The question is which biaxial strain in the (001) plane brings the maximum zone-centre phonon frequency without LO shift of Si2GeSn (Pmm2) to 426.72 cm⁻¹ within 1.00 cm⁻¹. It is answered by runs with PBEsol in GPAW 26.7.0. Runs are possible only at 0, +0.75, +1.5 and +2.25 %.

A first calculation at 0 % yields 447.00 cm⁻¹. The first run used an end setting. Its result is too high. So the remaining candidates all lie on one side. The run at +1.5 % comes next. It yields 433.12 cm⁻¹. A straight line through the last two runs reaches the target near +2.19 %. The nearest available setting is +2.25 %, which gives 426.02 cm⁻¹. The result is close enough to the target. No further runs are needed.

The runs, in the order in which they were made, are as follows.

| strain (%) | max. phonon at Γ, no LO shift (cm⁻¹) |
|---|---|
| 0 | 447.00 |
| 1.5 | 433.12 |
| 2.25 | 426.02 |